The aim was to find the biaxial strain in the (0001) plane at which the density of WMoS4 (P-6m2) reached 6.108 g/cm³, within 0.020 g/cm³. This was done with PET-MAD-S 1.6+D3(BJ) calculations in UPET. Runs could be performed only at -2, -1, 0, +1 and +2 %.

A first run was made at 0 % and gave 6.308 g/cm³.

At this stage the result was too high. It is known that stretching a crystal usually lowers its density, so the search moved to +2 %. There the value was 6.103 g/cm³. The search was therefore finished, having reached 6.108 g/cm³ within the tolerance.